# Adjusting volume per atom to reach a target pressure for BN (rock salt)

This section describes a search for the volume per atom at which the calculated pressure of BN (rock salt) equals 12.4 GPa within 3.0 GPa. All runs used PBE as implemented in the unnamed plane-wave code. Runs are available at 5.214, 5.375, 5.537, 5.698, 5.743 and 6.305 Å³ and at no other settings.

We began at 5.537 Å³, which yields −10.6 GPa. Because a smaller volume means a higher pressure, a result that is too low points towards 5.375 Å³. The calculation at that setting gives 0.0 GPa. A straight line through the last two runs reaches the target at about 5.185 Å³. The nearest available setting is 5.214 Å³, which gives 12.2 GPa. This meets the target within the tolerance, and the search is therefore complete.

All runs described above are summarised below, in the order in which they were performed.

```
volume per atom (Å³)  pressure (GPa)
5.537                          −10.6
5.375                            0.0
5.214                           12.2
```